For RbSrLaTeO6 (F-43m), the pressure is to be found at which the volume per atom comes to 16.03 Å³, with a tolerance of 0.04 Å³. The runs are done with PBE in VASP. Runs can be performed at the following settings only: 0, 1.5, 3, 4.5 and 6 GPa.

First, 6 GPa is tried. This gives 15.29 Å³. It is known that pressure lowers the volume per atom. With the current value too low, the search was therefore moved to 4.5 GPa, which gave 15.46 Å³. About -0.5 GPa is obtained as a linear estimate from the last two runs. 0 GPa is the nearest setting available, and 16.03 Å³ is found there. Since the tolerance is satisfied, the search stops at this point, after three runs.